# Band gap of BSb (single layer) as a function of biaxial strain in its plane, and where it meets the target

Using PBEsol in GPAW 26.7.0, I looked for the biaxial strain in its plane that brings the band gap of BSb (single layer) to 0.336 eV, to within 0.004 eV. Keep in mind that we can run it at -1, 0, +1 and +2 %, and at no other setting.

At -1 %, the first calculation gave 0.277 eV. Next comes 0 %, with a result of 0.308 eV. The reason for this choice is that the first run, at an end of the available settings, gave a value that was too low, which leaves only one side open.

Going by a straight line through the last two points, the target should be reached near +0.9 %. The nearest available setting, +1 %, gave 0.337 eV. That meets the target within the tolerance, so there was no need to go further. In all, the search used three runs.